We ask at which share of Cu replaced by Fe the density of states near the Fermi level of PdCu3N (Pm-3m) reaches 0.66 states/eV per atom, within 0.03 states/eV per atom, and answer with PBE calculations in CP2K 2026.2. Runs are available at 0, 33.3, 66.7 and 100 % and at no other setting.

A first calculation at 100 % gives 0.82 states/eV per atom.
The opening run at the edge of the range returns a value above the target. That leaves settings on one side only, and 66.7 % comes next, with a result of 0.68 states/eV per atom.
With this the search reaches 0.66 states/eV per atom within the tolerance and stops.